# The volume per atom of Zn3CdTe4 (P-43m) as we varied the share of Te replaced by Se

We wanted to find the share of Te replaced by Se at which Zn3CdTe4 (P-43m) had a volume per atom of 25.2 Å³, give or take 0.3 Å³. For that we ran PET-OMAD-S in UPET 0.3.1. Only the settings 0, 25, 50, 75 and 100 % are admissible for the calculations.

At 100 %, the starting point, the calculation gave 23.7 Å³.

That first run, at the outermost setting, gave a value that was too low. Nothing lay past it, so we went the other way to 75 %, and the result was 25.1 Å³.

So we had hit the target within the tolerance and stopped.